Locating a target ionisation energy within films that contain aluminium

This search determines which of 16 films that contain aluminium reaches an ionisation energy of 5.393 eV within 0.080 eV. The ionisation energy is obtained with PBE in CP2K, for one candidate per run. The crystal structures were relaxed beforehand with PBEsol.

Earlier calculations give the following values of band gap for the candidates.

<table>
<tr><th>candidate</th><th>crystal structure</th><th>film</th><th>band gap (eV)</th></tr>
<tr><td>LiAlO2(11-20)</td><td>R-3m</td><td>8.4 Å</td><td>3.550</td></tr>
<tr><td>AlGaCu2O4(11-20)</td><td>P-3m1</td><td>7.3 Å</td><td>0.837</td></tr>
<tr><td>Al3In2AsP4(100)</td><td>Imm2</td><td>6.0 Å</td><td>0.516</td></tr>
<tr><td>Al2GaInP4(11-20)</td><td>R3m</td><td>3.9 Å</td><td>2.101</td></tr>
<tr><td>AlGaPN(11-20)</td><td>P3m1</td><td>5.3 Å</td><td>1.085</td></tr>
<tr><td>AlGaIn2O6(11-20)</td><td>R-3</td><td>10.5 Å</td><td>1.446</td></tr>
<tr><td>AlGaInP3(11-20)</td><td>P3m1</td><td>4.0 Å</td><td>2.012</td></tr>
<tr><td>ScAlN2(10-10)</td><td>R-3m</td><td>3.5 Å</td><td>1.656</td></tr>
<tr><td>CaAl2Si2(11-20)</td><td>–</td><td>8 Å, Ca at the surface</td><td>0.458</td></tr>
<tr><td>SrCaAl4Si4(11-20)</td><td>–</td><td>8 Å, Sr at the surface</td><td>0.355</td></tr>
<tr><td>Al2GaAsP2(010)</td><td>Imm2</td><td>11.7 Å</td><td>1.037</td></tr>
<tr><td>AlGa2Bi3(100)</td><td>I-4m2</td><td>4.5 Å</td><td>0.694</td></tr>
<tr><td>AlGaIn3As5(010)</td><td>Cm</td><td>8.4 Å</td><td>1.050</td></tr>
<tr><td>AlBP2(11-20)</td><td>R3m</td><td>5.3 Å</td><td>0.639</td></tr>
<tr><td>Al6Sb3As2P(010)</td><td>Cm</td><td>12.5 Å</td><td>0.645</td></tr>
<tr><td>GaAlSb2(11-20)</td><td>P3m1</td><td>4.3 Å</td><td>1.403</td></tr>
</table>

The choice is guided by earlier results for films that contain aluminium: in these, the ionisation energy is mostly higher where the band gap is larger.

1. For AlBP2(11-20), the first crystal calculated, the ionisation energy comes out as 4.596 eV.
2. Since the value falls short of the target, the search moves to a larger band gap. AlGaIn2O6(11-20), at 1.446 eV, gives 6.669 eV.
3. The two most recent results, on a straight line, reach the target at a band gap of approximately 0.949 eV. Calculated next: Al2GaAsP2(010) (1.037 eV), with 5.365 eV.

The result agrees with the target of 5.393 eV within the tolerance. This crystal is therefore the one sought, found after three runs.